Which of 13 chlorine-doped crystals has a substitution energy of -0.89 eV, within 0.10 eV? We calculate the substitution energy one candidate at a time with PET-OMAD-S in UPET. The candidates and their distances to the site's neighbours, known from earlier calculations, appear in the table.

```
candidate     crystal structure                             defect  mean distance to neighbours (Å)
TaSeS                         –  Cl-doped, sheet, cell of 36 atoms                             2.65
Ni3Se4                     C2/m         Cl-doped, cell of 28 atoms                             2.45
LaRu3B2                  P6/mmm         Cl-doped, cell of 36 atoms                             2.28
InSbTe3                       –  Cl-doped, sheet, cell of 20 atoms                             3.14
Zr3TiN4                  P4/mmm         Cl-doped, cell of 32 atoms                             2.46
InAgSe2                    R-3m         Cl-doped, cell of 52 atoms                             2.88
MoCS                     Cmc2_1         Cl-doped, cell of 36 atoms                             2.13
Ge4Te2SeS                    Pm         Cl-doped, cell of 32 atoms                             3.02
Ag2HgSnSe2S2                 C2         Cl-doped, cell of 32 atoms                             2.98
ZrHfAl4C5                   R3m         Cl-doped, cell of 33 atoms                             2.68
TiTeS                         –  Cl-doped, sheet, cell of 36 atoms                             2.58
CuS2                       Pa-3         Cl-doped, cell of 24 atoms                             2.12
Ta2Se8I                    I422         Cl-doped, cell of 44 atoms                             3.06
```

The choice follows a trend from earlier results for chlorine-doped crystals: where the distance to the site's neighbours is larger, the substitution energy is mostly lower. The first candidate is Cl-doped Ge4Te2SeS, and its substitution energy comes out at 0.06 eV. We are above the target and move to a larger distance to the site's neighbours: Cl-doped InSbTe3, at 3.14 Å, yields -0.96 eV. This is the crystal in question, and the search ends after two runs.